# Searching single layers that contain selenium for a wanted minimum direct gap

Task: among 11 single layers that contain selenium, find one with a minimum direct gap of 1.837 eV, within 0.080 eV. Each candidate is calculated separately with r2SCAN+rVV10 in VASP 6.6.1. Before starting, look at the mean nearest-neighbour distance of the candidates, which earlier calculations provide:

```
candidate     mean nearest-neighbour distance (Å)
Sc2Ge2Se5                                  2.7087
Ge2Sb4Te5Se3                               2.8836
AgBiP2Se6                                  2.3267
WMoSe4                                     2.5295
TiSn2Se2S4                                 2.5257
Al2SeS                                     2.3766
Ga2SeS                                     2.3942
Sn2SeS3                                    2.5905
Mo2Se3S                                    2.4650
Ge2Sb2Se5                                  2.7867
Bi2Se2S                                    2.8697
```

The choice is guided by earlier results for single layers that contain selenium, where a smaller minimum direct gap is mostly found together with a larger mean nearest-neighbour distance.

1. We start with TiSn2Se2S4. Its minimum direct gap comes out as 0.917 eV.
2. Too low. A smaller mean nearest-neighbour distance is needed, so AgBiP2Se6 (2.3267 Å) is next, giving 1.856 eV.

So AgBiP2Se6 is the answer, with 1.856 eV, found after two runs.